### Finding the biaxial strain in the (0001) plane at which ScZn4InO7 (P6_3/mmc) reaches a target density

In this exercise, we look for the biaxial strain in the (0001) plane at which ScZn4InO7 (P6_3/mmc) has a density of 5.34 g/cm³, to within 0.01 g/cm³. The calculations use r2SCAN in VASP 6.6.1. In this exercise, calculations are limited to 0, +1, +2 and +3 %.

Starting at 0 %, we obtain 5.49 g/cm³. We move to +1 %, since the value so far is too high and stretching a crystal usually lowers its density. This run gives 5.42 g/cm³. From a straight line through the last two points, the target should lie near +2.1 %. The closest setting we can use is +2 %, and there the result is 5.36 g/cm³. That moved toward the target, but not far enough. The next run is further on, at +3 %, and gives 5.30 g/cm³. The target of 5.34 g/cm³ sits between the results for +2 % and +3 %, but no setting lies between these two, and neither result is within the tolerance. The closest is +2 %, with 5.36 g/cm³. A straight line through both results hits the target at about +2.3 %.